## Longitudinal speed of sound of InCuO2 (R-3m) versus share of In replaced by Sc: search for a target value

For InCuO2 (R-3m), the share of In replaced by Sc giving a longitudinal speed of sound of 6.88 km/s (within 0.07 km/s) is determined by r2SCAN calculations in the unnamed code. Results can be obtained for 0, 33.3, 66.7 and 100 %, but not for intermediate or other settings.

The first run, at 66.7 %, gives 6.25 km/s. The result falls short of the target, but one run cannot show the direction. A second run, at 0 %, yields 5.50 km/s. That step led away from the target. Reversing to 100 % gives 6.86 km/s. The result meets the target of 6.88 km/s within tolerance, so the search stops here, after three runs.

All runs so far, in chronological order:

| share replaced (%) | longitudinal speed of sound (km/s) |
|---|---|
| 66.7 | 6.25 |
| 0 | 5.50 |
| 100 | 6.86 |